## The biaxial strain in the (010) plane at which Zn6Te5S (Cm) has the wanted mean nearest-neighbour distance

I looked for the biaxial strain in the (010) plane at which the mean nearest-neighbour distance of Zn6Te5S (Cm) hits 2.552 Å (tolerance 0.002 Å), using PBE in GPAW. Runs are only available at -1, 0, +1 and +2 %.

I started at 0 % and got 2.564 Å. The value is too high, and since stretching a crystal usually moves its atoms apart, the next run uses -1 %. It gives 2.552 Å. This is within the tolerance, and the search is done.